# Adjusting share of Zn replaced by Mg to reach a chosen volume per atom in Zn2HgSe3 (Imm2)

This search varies the share of Zn replaced by Mg for Zn2HgSe3 (Imm2). The target volume per atom is 26.28 Å³, within 0.10 Å³. Each run is a calculation with PBEsol in VASP. Runs are possible only at 0, 25, 50, 75 and 100 %.

Start at 25 %. The run gives 25.03 Å³.
Too low. With one run, the way to go is unclear. The second run, at 0 %, gives 24.37 Å³.
A linear estimate from the last two runs gives about 72 %. The run is made at 75 %, the nearest setting. Result: 26.35 Å³.
This lies within the tolerance. The search is complete after three runs.